Finding the share of Mo replaced by Nb that gives PtMo3 (Pm-3n) a chosen lattice parameter a

The aim is to find the share of Mo replaced by Nb at which PtMo3 (Pm-3n) has a lattice parameter a of 5.0595 Å, within 0.0090 Å. The runs use SevenNet-0 in SevenNet 0.13.0. Runs can be made at 0, 16.7, 50, 83.3 and 100 % only.

The search starts at 100 %. This gives 5.2069 Å. A result that is too high at an extreme setting leaves settings on one side only. The search therefore continued with 83.3 %. This run gave 5.1758 Å. A linear estimate from the last two runs puts the target near 21 %. The closest setting is 16.7 %, which gives 5.0593 Å. This is close enough to the target. The search took three runs in all.